# Which biaxial strain in the (001) plane gives Cd2TeSe (Cm) the wanted in-plane stress

To find the biaxial strain in the (001) plane that gives Cd2TeSe (Cm) an in-plane stress of 0.68 GPa within 0.20 GPa, I ran bond-order calculations in LAMMPS. Settings other than -2, -1, +1 and +2 % cannot be run.

I started at +2 %, which gives 1.53 GPa. The value so far is too high. Since more stretching needs more tensile stress, the next run was -1 %, which gave -0.69 GPa.

A linear estimate through the last two runs gives about +0.9 %. +1 % is the nearest setting there, with 0.75 GPa. This lies within the tolerance of the target, which ends the search.